Picking a crystal by its minimum direct gap from crystals of space group R3m that contain phosphorus

We look for a minimum direct gap of 0.59 eV, within 0.10 eV, among 9 crystals of space group R3m that contain phosphorus, calculating one candidate at a time with r2SCAN+rVV10 in VASP. The crystal structures were relaxed beforehand with another method, PBEsol.

The mean atomic mass of every candidate is already known:

| candidate | mean atomic mass (u) |
|---|---|
| In5As2P3 | 82 |
| GaInAsP | 73 |
| Ca3BiPO8 | 38 |
| Ga3In2P5 | 59 |
| Ga3PO7 | 32 |
| Ca3AsPO8 | 27 |
| In2AsP | 84 |
| Al4As3P | 45 |
| Ca3SbPO8 | 31 |

Among crystals of space group R3m that contain phosphorus, a higher mean atomic mass mostly goes with a smaller minimum direct gap, according to earlier results. This helps us choose. Starting with Ca3SbPO8, we get a minimum direct gap of 3.93 eV. Since the value is too high, the next candidate has a higher mean atomic mass: GaInAsP with 73 u, giving 0.77 eV. To come down, we choose In5As2P3, whose mean atomic mass is higher, at 82 u. Its result is 0.59 eV. This crystal meets the target within the tolerance, and the search ends after three runs.